Selecting one of the crystals that contain sodium by maximum zone-centre phonon frequency without LO shift

I looked among 14 crystals that contain sodium for a maximum zone-centre phonon frequency without LO shift of 864 cm⁻¹, within 30 cm⁻¹. The maximum zone-centre phonon frequency without LO shift was calculated for one candidate after another, with PBEsol in VASP.

The following table shows, for every candidate, the bulk modulus known from earlier calculations.

| candidate | bulk modulus (GPa) |
|---|---|
| BaNaNb2O6 (P4/mmm) | 189.6 |
| Na3AsS4 (P-43m) | 8.7 |
| BaNa2BrN (P4/mmm) | 30.3 |
| Na2TaNbO6 (P4/mmm) | 200.8 |
| K2Na3Cl5 (I4/mmm) | 21.6 |
| NaGaSe2 (R-3m) | 47.6 |
| NaLi2Pb (Heusler) | 23.8 |
| NaO (Immm) | 48.7 |
| NaCu3O2 (R-3m) | 75.1 |
| NaCdP (P6_3mc) | 32.6 |
| NaLi5As2 (P3m1) | 32.6 |
| Na3BiSe4 (I-43m) | 21.3 |
| Na2Zn2SiSe (P4mm) | 39.1 |
| NaTaO2 (P6_3/mmc) | 165.8 |

I relied on a trend seen in earlier results for crystals that contain sodium: where the bulk modulus is higher, the maximum zone-centre phonon frequency without LO shift is mostly higher as well. The first candidate is NaCdP, and its maximum zone-centre phonon frequency without LO shift comes out as 278 cm⁻¹. The result lies below the target, so the next candidate was BaNaNb2O6, with a higher bulk modulus of 189.6 GPa. Its result is 746 cm⁻¹. That is too low, so I turned next to a crystal with a higher bulk modulus: Na2TaNbO6, whose bulk modulus is 200.8 GPa. It gives 882 cm⁻¹. This crystal is the one I was looking for.